The question is at which biaxial strain in the (001) plane the band gap of MgF2 (rutile) reaches 11.38 eV. A tolerance of 0.01 eV is allowed. Calculations with G0W0@PBE in VASP answer it. Before these calculations, the structures had been relaxed with PBEsol. The search is limited to the settings -1, -0.5, 0, +0.5 and +1 %.

The first run is at -1 %. It gives 11.48 eV.

An extreme setting was tried first. The value there is too high. Only one direction is left open. Setting 0 % is run next. It yields 11.38 eV.

This is within the tolerance. The search ends.